For TiNbN2 (P4/mmm), which strain along [001] under uniaxial stress gives a uniaxial stress of -5.0 GPa, within 0.9 GPa? Each run is a MACE-MPA-0 calculation in MACE 0.3.16. Runs can be made only at -1.6, -0.8, +0.8 and +1.6 %. Settings in between cannot be run.

At +1.6 %, the first run gives 7.5 GPa. Because more stretching needs more tensile stress and the current value is too high, the next setting to try is -0.8 %. This yields -4.5 GPa. The tolerance is met. The search stops here.